We seek the pressure for which the density of NbP (I4_1md) equals 6.810 g/cm³ within 0.009 g/cm³. The calculations are done with PBEsol using VASP 6.6.1. Calculations could be carried out at 0, 2, 4 and 6 GPa and at no other settings.

The starting point is 0 GPa. It gives 6.621 g/cm³.
The value obtained so far is too low. Since pressure raises the density, the search moves to 4 GPa. This run gives 6.748 g/cm³.
By a linear estimate, the target lies at roughly 6.0 GPa. The run is made at 6 GPa, the nearest available setting. It returns 6.809 g/cm³.
The tolerance is met, and the search stops after three runs.